The aim was to find the biaxial strain in the (001) plane that brings the density of Pt (fcc) to 21.594 g/cm³, within 0.010 g/cm³. The calculations used EAM in LAMMPS. Calculations are available only at -3, -1.5, 0, +1.5 and +3 %.

A first calculation at 0 % yielded 21.512 g/cm³. So far the result is too low. It is known that stretching a crystal usually lowers its density. The search therefore moves to -1.5 %. There the value is 21.588 g/cm³. This meets the tolerance. In total, the search required two runs.